Target: an ionisation energy of 5.65 eV, within 0.03 eV, among 13 films that contain aluminium. Candidates are computed one by one using HSE03 in VASP 6.6.1. Relaxation of the structures was done earlier with PBE.

Earlier calculations give the band gap of each candidate:

| candidate | crystal structure | film | band gap (eV) |
|---|---|---|---|
| Al2In3As4P(010) | Cm | 4.2 Å | 2.276 |
| Al5As2P3(11-20) | R3m | 7.9 Å | 1.788 |
| Al2In2AsP3(11-20) | – | 8 Å, As at the surface | 1.935 |
| Al5As4P(11-20) | R3m | 6.0 Å | 0.774 |
| AlGa2SbP2(11-20) | P3m1 | 6.1 Å | 0.713 |
| AlBN2(11-20) | R3m | 5.7 Å | 3.335 |
| AlInP2(11-20) | – | 8 Å, P at the surface | 1.995 |
| AlAs(10-10) | wurtzite | 10.5 Å | 2.089 |
| Al2In2P3N(11-20) | – | 8 Å, N at the surface | 1.377 |
| GaAlN2(10-10) | R-3m | 5.1 Å | 0.251 |
| AlAgSeS(010) | Cc | 4.2 Å | 3.484 |
| AlInSbAs(11-20) | R3m | 6.6 Å | 0.723 |
| AlIn2Sb2As(11-20) | P3m1 | 9.0 Å | 1.285 |

For films that contain aluminium, earlier results mostly pair a larger band gap with a higher ionisation energy, and this guides the search.

For GaAlN2(10-10), the first candidate, the result is 4.15 eV. Too low. Next is Al2In3As4P(010), with the larger band gap of 2.276 eV, giving 5.70 eV. By a straight line through the last two results, the target lies at a band gap of about 2.211 eV. The closest remaining crystal, AlAs(10-10) (2.089 eV), gives 5.67 eV. The target, 5.65 eV, is met within tolerance, so the search ends with this crystal after three runs.